Searching crystals that contain tellurium for one with the wanted density

My goal was to find, among 15 crystals that contain tellurium, one whose density comes to 7.33 g/cm³ within 0.10 g/cm³. I ran r2SCAN+rVV10 calculations in VASP for one candidate at a time.

For guidance I used the known mean atomic mass of each candidate, given in this table.

| candidate | mean atomic mass (u) |
|---|---|
| PbTe (rock salt) | 167.40 |
| PtTeSe3 (cubic perovskite) | 111.92 |
| BeTeO4 (P4/mmm) | 33.43 |
| SnTe (CsCl type) | 123.16 |
| GeSb2Te4 (I422) | 118.08 |
| HgTe (zinc blende) | 164.09 |
| CdTe (CsCl type) | 120.00 |
| MoTe2 (P6_3/mmc) | 117.05 |
| NaScTe2 (P4/mmm) | 80.79 |
| BaTeH6 (Fm-3m) | 33.87 |
| ZnHg2Te3 (P-3m1) | 141.56 |
| BaTeH6 (P4/mmm) | 33.87 |
| ZnCd2Te3 (Cmmm) | 112.17 |
| CdTe (wurtzite) | 120.00 |
| NiTe2 (fluorite) | 104.63 |

I chose with one rule in mind: for crystals that contain tellurium, earlier results show the mean atomic mass and the density mostly rise together, so a higher mean atomic mass points to a higher density.

The first candidate was CdTe (wurtzite). Its density is 5.73 g/cm³. Too low. Next I took HgTe, whose mean atomic mass is higher (164.09 u), and got 7.56 g/cm³. The result exceeded the target, and a candidate with a lower mean atomic mass was chosen, ZnHg2Te3 at 141.56 u. This gave 8.98 g/cm³. With ZnHg2Te3 I ended up further from the target, which the rule of thumb didn't predict. Other factors besides mean atomic mass must matter. I kept going. Since the value is above the target, we try SnTe, with a lower mean atomic mass of 123.16 u. This gives 7.32 g/cm³. That makes this the crystal I was after, matching 7.33 g/cm³ closely enough.